The goal was to identify which of 8 films that contain magnesium has an electron affinity of 2.3 eV to within 0.1 eV. For this purpose, the electron affinity was calculated with LDA in CP2K, one candidate after another. All calculations were performed on structures that had previously been relaxed with PBE.

For each candidate, the band gap obtained in earlier calculations is given in the table below.

```
candidate         crystal structure                     film  band gap (eV)
MgZnTe2(110)                 Pmc2_1                    7.8 Å          2.017
MgGeO3(001)                    C2/m                   11.8 Å          2.209
MgGeN2(010)                  Pna2_1                   16.6 Å          2.081
Mg2SiSnN4(100)                  I-4                    4.7 Å          0.605
La2MgTiO6(010)               P2_1/c                    5.7 Å          3.204
Mg5ZnO6(100)                   C2/m                   12.8 Å          2.982
Mg3Zn4Cd2O9(010)                  –  15 Å, Cd at the surface          0.801
MgSiO3(001)                    C2/m                   22.2 Å          2.429
```

Since earlier results for films that contain magnesium show that a smaller electron affinity is mostly found where the band gap is larger, the search was directed accordingly.

The initial calculation, for MgGeO3(001), gives 5.0 eV. As the value lies above the target, the search continued with La2MgTiO6(010), which has a larger band gap of 3.204 eV and gives 2.3 eV. The crystal thus meets the target of 2.3 eV within the tolerance and is the one the search was aimed at.